Target: a refractive index of 2.29, within 0.02. Candidates: 12 crystals of space group P4/nmm. Method: PBEsol in Quantum ESPRESSO, one candidate per run. For each candidate, the minimum direct gap from earlier calculations is as follows:

| candidate | minimum direct gap (eV) |
|---|---|
| SrClF | 5.73 |
| SrCdF4 | 3.90 |
| SrZnNF | 1.37 |
| SrIF | 4.33 |
| BaLiTeF | 2.53 |
| Li2TiSiO5 | 3.69 |
| BaIF | 3.76 |
| CaClF | 5.52 |
| CaHfN2 | 1.79 |
| NaLiTe | 2.29 |
| YClO | 4.86 |
| BaClF | 5.23 |

Among crystals of space group P4/nmm, earlier results link a larger minimum direct gap to a lower refractive index in most cases. The search uses this. The first run, on SrCdF4, yields 1.60. The value falls short of the target, which points to a smaller minimum direct gap. SrZnNF, with 1.37 eV, gives 2.35. Linear estimate: a minimum direct gap of about 1.57 eV. Nearest remaining candidate: CaHfN2, at 1.79 eV, giving 2.58. For CaHfN2, the result moved away from the target. The minimum direct gap is only a rough guide, and another candidate comes next. Since the result lies above the target, BaIF comes next, with a larger minimum direct gap of 3.76 eV. Its value is 1.97. The last two results, joined by a straight line, place the target at a minimum direct gap of about 2.73 eV. BaLiTeF, at 2.53 eV, is nearest and gives 2.20. A linear estimate gives a minimum direct gap of about 2.05 eV for the target. Among those left, NaLiTe with 2.29 eV is closest, and its value is 2.30. This crystal is the one sought, and the search ends.